At which biaxial strain in the (0001) plane does the strain normal to the plane of CdSnF6 (R-3) come to −0.61 %, within 0.10 %? Calculations with PBEsol, performed in GPAW, are used to answer this. Calculations are available only at the following settings: -1.5, -0.75, +0.75 and +1.5 %.

The search begins at −1.5 %, which gives 0.91 %. At this stage the result is too high. It is known that a crystal that is stretched in a plane usually gets thinner across it. The search therefore moves to −0.75 %, where the value is 0.37 %. Using a linear estimate from the last two runs, the target lies at about +0.61 %. The nearest available setting, +0.75 %, gives −0.61 %. This meets the tolerance, and the search is complete after three runs.

A summary of the runs, arranged in the order in which they were made, is given in the following table.

| strain (%) | normal strain (%) |
|---|---|
| −1.5 | 0.91 |
| −0.75 | 0.37 |
| 0.75 | −0.61 |